Here we search for the strain along [11-20] under uniaxial stress that gives WSiC2 (P6_3mc) a mean nearest-neighbour distance of 1.9427 Å, with a tolerance of 0.0006 Å, by running PBE calculations in GPAW. Runs are available at -3, -1.5, 0, +1.5 and +3 % and at no other settings.

Starting at 0 %, the calculation returns 1.9414 Å. Our current value is too low. Because stretching a crystal usually moves its atoms apart, the next run uses +1.5 %, and the result is 1.9428 Å. This result is close enough to the target, so the search stops after two runs. An interpolation between the runs puts the exact target of 1.9427 Å at about +1.39 %.